The goal is a mean nearest-neighbour distance of 2.6396 Å, within 0.0010 Å, for MoTeSe (single layer). The setting to adjust is the biaxial strain in its plane, and each run uses PET-OMat-S in UPET. Keep in mind that calculations are possible at 0, +1.5, +3 and +4.5 % only.

We start at 0 % and obtain 2.6364 Å. So far the result is too low, and it is known that stretching a crystal usually moves its atoms apart. The search therefore continues with +3 % and obtains 2.6478 Å. Taking a straight line through the last two points, the target falls at about +0.8 %. Running at the nearest setting, +1.5 %, gives 2.6422 Å. The search ends without a match. The settings 0 % and +1.5 % are next to each other among those available, and 2.6396 Å falls between their results, but neither result is within the tolerance. The nearest is +1.5 % at 2.6422 Å, and a linear interpolation puts the target at roughly +0.8 %.

For reference, here are the runs just described, listed in the order in which they were done.

| strain (%) | mean nearest-neighbour distance (Å) |
|---|---|
| 0 | 2.6364 |
| 3 | 2.6478 |
| 1.5 | 2.6422 |